Problem: among 9 crystals that contain gallium, find one with a band gap within 0.09 eV of 3.36 eV. Method: PBE, in Quantum ESPRESSO, calculating one candidate after another. Before these calculations, the structures were relaxed with a different method, PBEsol.

The following table gives the known mean atomic mass of each candidate.

| candidate | mean atomic mass (u) |
|---|---|
| Sr2MnGaO5F (Pmmm) | 39.9 |
| YSc2Ga3N6 (P3m1) | 39.3 |
| GaIn2N3 (Cm) | 56.9 |
| GaIn4Sb2As3 (Cm) | 99.7 |
| ScAl4Ga2InO12 (P1) | 30.0 |
| Al3GaSbAs2P (Pm) | 56.7 |
| Ga2InAsP2 (I-4m2) | 65.2 |
| AlGa2N3 (P3m1) | 34.7 |
| GaAlAs2 (R3m) | 61.6 |

We can be guided by a trend seen before in crystals that contain gallium: those with a higher mean atomic mass mostly have a smaller band gap. For the first candidate, YSc2Ga3N6, we obtain a band gap of 0.79 eV. Since the value is too low, we look for a lower mean atomic mass. ScAl4Ga2InO12, at 30.0 u, gives 3.39 eV. This crystal meets the requirement, and we stop here after two runs.